Among 13 crystals that contain gallium, the workflow searches for one with an effective electron mass of 0.486 mₑ within 0.010 mₑ. The effective electron mass is obtained from mBJ calculations in VASP 6.6.1, one candidate at a time. The calculations start from structures that were relaxed earlier with PBEsol.

For each candidate, the band gap is already known from previous calculations and is listed below.

```
candidate      structure  band gap (eV)
GaBN2                R3m          4.069
ScAl4Ga2InO12         Pm          4.853
Sc5AlGaN7             Cm          1.400
GaIn3O6               Pm          2.918
Al2GaSb2P           P3m1          0.799
ScGaCu2O4           C2/m          1.750
Al5GaSbAs5            Pm          1.508
Ga3InN4             P3m1          1.800
GaInP2N4O2            P1          4.094
Al5GaSb5As            Pm          1.073
AlGaInP3            P3m1          2.004
AlGaIn2O6          P-6m2          3.895
YGaIn2N4             I-4          2.142
```

For crystals that contain gallium, earlier results indicate that the effective electron mass is mostly larger where the band gap is larger. The search uses this to decide which candidate to try. Starting with Al5GaSbAs5, the calculated effective electron mass is 0.184 mₑ. The result is below the target. The search therefore moves to a crystal with a larger band gap, GaInP2N4O2 (4.094 eV), which gives 0.472 mₑ. Since the value is too low, a candidate with a larger band gap is chosen next. This is ScAl4Ga2InO12, whose band gap is 4.853 eV, and its result is 0.479 mₑ. The search is complete after three runs, because this crystal matches the target within the tolerance.